Among 11 crystals that contain gallium, we look for one that reaches a minimum direct gap of 1.38 eV, within 0.07 eV, calculating each candidate with LDA in GPAW with local orbitals. PBE provides the relaxed crystal structures that these calculations start from.

The table below lists the mean atomic mass of each candidate, which is already known:

```
candidate  structure  mean atomic mass (u)
GaAlP2          P3m1                 39.66
ZnGa2Te4         I-4                102.18
AlGa2As2P       Imm2                 57.87
ScGaO3          Pnma                 32.54
Ga2HgTe4         I-4                121.49
GaInO3          Pnma                 46.51
Ga2CdTe4         I-4                108.89
AlGaO3          Pnma                 28.94
Ga2In3BN6         Cm                 48.23
GaInN2          P3m1                 53.14
AlGa2P3         P3m1                 43.23
```

The choice follows a trend from earlier results for crystals that contain gallium: those with a higher mean atomic mass mostly have a smaller minimum direct gap.

1. We begin with AlGa2P3 and obtain 1.63 eV.
2. This is too high, so the next candidate has a higher mean atomic mass: GaInN2, with 53.14 u. It gives 0.24 eV.
3. A straight line through the last two results puts the target at a mean atomic mass of about 45.01 u. Among the crystals left, GaInO3 comes nearest with 46.51 u, and it gives 1.36 eV.

With this result, the search has found the crystal it needs.